### Searching among single layers for a given electron affinity

Which of the 14 single layers has an electron affinity of 3.0 eV, within 0.2 eV? We calculate the electron affinity of one candidate after another with PBE+D3 in SIESTA.

From earlier calculations, the mean nearest-neighbour distance of each candidate is already known, and the values are listed below.

```json
[
  {"candidate": "SiS2", "mean nearest-neighbour distance (Å)": 2.1628},
  {"candidate": "BP", "mean nearest-neighbour distance (Å)": 1.8781},
  {"candidate": "AlP", "mean nearest-neighbour distance (Å)": 2.2843},
  {"candidate": "AlB3N4", "mean nearest-neighbour distance (Å)": 1.5090},
  {"candidate": "Sb2S3", "mean nearest-neighbour distance (Å)": 2.7460},
  {"candidate": "BaSnF4", "mean nearest-neighbour distance (Å)": 2.3683},
  {"candidate": "Sb2Te2Se", "mean nearest-neighbour distance (Å)": 2.8700},
  {"candidate": "Bi2Te2Se", "mean nearest-neighbour distance (Å)": 3.0854},
  {"candidate": "CaCdCl4", "mean nearest-neighbour distance (Å)": 2.6933},
  {"candidate": "LaBiS2O", "mean nearest-neighbour distance (Å)": 2.5405},
  {"candidate": "In2S3", "mean nearest-neighbour distance (Å)": 2.6087},
  {"candidate": "MgCl2", "mean nearest-neighbour distance (Å)": 2.5350},
  {"candidate": "BN", "mean nearest-neighbour distance (Å)": 1.4585},
  {"candidate": "ZnGa2Se4", "mean nearest-neighbour distance (Å)": 2.4460}
]
```

Since earlier results for single layers show that a larger mean nearest-neighbour distance mostly comes with a larger electron affinity, we choose the next candidate with this in mind.

We start with BN and obtain an electron affinity of 1.4 eV. As this falls short, the next choice is SiS2, whose mean nearest-neighbour distance of 2.1628 Å is larger, and its result is 3.1 eV. The search is thus finished after two runs, since this crystal is the one we set out to find.